Target: a density of 5.39 g/cm³, within 0.01 g/cm³, for WMo4S10 (Cm). Setting varied: biaxial strain in the (100) plane. Method: PET-OMat-S+D3(BJ) in UPET. No setting other than 0, +1, +2 and +3 % can be run.

At 0 %, the first run yields 5.62 g/cm³. The value so far is too high. Since stretching a crystal usually lowers its density, the next run uses +1 %, which gives 5.55 g/cm³.

By a linear estimate the target lies at about +3.3 %. The run at +3 %, the nearest setting, gives 5.39 g/cm³. At +3 %, the value of 5.39 g/cm³ meets the target of 5.39 g/cm³. The search took three runs.